Screening crystals that contain zinc for a chosen band gap

Which of 11 crystals that contain zinc has a band gap of 0.8 eV, within 0.2 eV? The search answers this by calculating one candidate at a time with GLLB-SC in GPAW 26.7.0. The crystal structures had been relaxed with PBE before these calculations.

The candidates and their known mean atomic mass are listed below.

| candidate | structure | mean atomic mass (u) |
|---|---|---|
| Zn2Cd2TeSe3 | Pmm2 | 90 |
| SrZn2As2 | P-3m1 | 74 |
| Mg2Zn3Hg3S8 | P3m1 | 69 |
| Zn3TeSeS | P3m1 | 72 |
| Mg3ZnTe4 | P-43m | 81 |
| ZnF2 | Pbcn | 34 |
| MgZnTe2 | P-4m2 | 86 |
| ZnSiP2 | I-42d | 39 |
| ZnBeS2 | P3m1 | 35 |
| ZnIn2O4 | spinel | 51 |
| ZnGa2S4 | I-42m | 48 |

Within crystals that contain zinc, the band gap is mostly smaller where the mean atomic mass is higher. This rule from earlier results directs the search. A first calculation for ZnSiP2 yields a band gap of 2.3 eV. The result is too high. So the search turns to a higher mean atomic mass. The choice is ZnIn2O4, at 51 u. Its result is 2.9 eV. The value for ZnIn2O4 moved away from the target. This shows that the mean atomic mass is only part of the picture. The search proceeds. Being too high, the result leads to SrZn2As2, a candidate with a higher mean atomic mass of 74 u. Its calculation gives 0.5 eV. A linear estimate from the last two results gives a mean atomic mass of about 71 u. The closest remaining candidate is Zn3TeSeS, with 72 u. Its result is 0.8 eV. The target of 0.8 eV is reached within the tolerance. This crystal is the answer, found after four runs.